Finding the strain along [010] under uniaxial stress that gives Al5Rh (Amm2) a desired density

Calculations with PBEsol in VASP are used to determine the strain along [010] under uniaxial stress at which Al5Rh (Amm2) reaches a density of 4.35 g/cm³, allowing a deviation of 0.01 g/cm³. Calculations are available only at -1.5, 0, +1.5 and +3 %, so the answer can be given only in terms of these settings.

The first setting tried is 0 %, which gives 4.38 g/cm³. The value obtained so far is too high, and since stretching a crystal usually lowers its density, the next run was placed at +1.5 %, which gave 4.35 g/cm³. This falls within the tolerance around the target of 4.35 g/cm³, so the search closes after two runs.